Sought: the biaxial strain in the (100) plane at which Si3Ge4Sn (Cm) has a strain normal to the plane of -0.24 %, within 0.05 %. Calculations with PBEsol in the unnamed code. Of all settings, only -1.5, -0.75, +0.75 and +1.5 % can be used for runs.

The first run, at -0.75 %, gives 0.29 %. As a crystal that is stretched in a plane usually gets thinner across it, a value that is too high points to +1.5 %. That run gives -0.49 %. A straight line through the last two runs reaches the target at about +0.78 %. The nearest available setting, +0.75 %, gives -0.25 %. The search is complete after three runs, as this result lies within tolerance.